This search goes through 12 crystals of space group R32 that contain nitrogen one at a time, calculating the bulk modulus with MACE-MPA-0 in MACE, until one reaches 156.8 GPa within 10.0 GPa.

For each candidate, the formation energy from earlier calculations is as follows:

\begin{tabular}{lr}
\hline
candidate & formation energy (eV/atom) \\
\hline
Hf3CN & -1.1564 \\
Zr3Hf3C2N2 & -1.1373 \\
Ta2NbN3 & -1.0940 \\
TaNb2N3 & -1.0875 \\
Ta3C2N & -0.5007 \\
TaW2N3 & -0.5272 \\
Ta2MoN3 & -0.8438 \\
Sc5BN6 & -1.5211 \\
CrMo2N3 & -0.3681 \\
TaMo2N3 & -0.5916 \\
W2MoN3 & -0.3093 \\
Zr3CN & -1.1072 \\
\hline
\end{tabular}

Among earlier results for crystals of space group R32 that contain nitrogen, those with a higher formation energy mostly have a higher bulk modulus, which guides the choice here.

Starting with TaMo2N3, we obtain 402.3 GPa. That is too high, so next is a crystal with a lower formation energy: Sc5BN6, at -1.5211 eV/atom. It gives 154.9 GPa. This meets the target of 156.8 GPa, so it is the crystal in question.